For Ta2O5 (C2/c), runs with r2SCAN in VASP were used to locate the biaxial strain in the (001) plane that gives a band gap of 3.53 eV ± 0.01 eV. Calculations are available only at the following settings: -1.2, 0, +1.2 and +2.4 %.

The search begins at 0 %, where the result is 3.60 eV. As the result exceeds the target and its dependence is not yet known, a further run is made at +2.4 %. It gives 3.44 eV. A linear estimate from the last two results places the target near +1.1 %. The closest setting, +1.2 %, gives 3.53 eV. With this result the target of 3.53 eV is met within the tolerance, and the search ends.